Question: which biaxial strain in the (010) plane brings the mean nearest-neighbour distance of TiTaSiGe (Pmmm) to 2.5340 Å, within 0.0040 Å? Method: WC in SIESTA. Only -3, -2, -1 and 0 % can be used as settings.

At 0 %, the first result is 2.5861 Å.

So far the result is too high. Since stretching a crystal usually moves its atoms apart, the search moves to -2 %. The value there is 2.5326 Å. This lies close enough to the target of 2.5340 Å. The search stops after two runs.